This entry records the search for the biaxial strain in the (001) plane at which the strain normal to the plane of GaSb (zinc blende) reaches −1.72 %, within 0.20 %. Each run is a PBEsol calculation performed in VASP. Calculations are available only at the following settings: -2.4, -1.2, +1.2 and +2.4 %.

The search begins at +2.4 %, where the result is −2.22 %.

So far the result is too low. It is known that a crystal that is stretched in a plane usually gets thinner across it. The search therefore moves to −1.2 %, which yields 1.04 %.

Between −1.2 % and +2.4 % the value passes through the target, so a run at +1.2 % is made in that interval. It returns −1.11 %.

The target of −1.72 % is not reached within the tolerance at any available setting. It falls between the values obtained at +1.2 % and +2.4 %, which are neighbours in the list of settings. The setting +2.4 % gives the nearest value, −2.22 %, and linear interpolation suggests about +1.9 % for the target.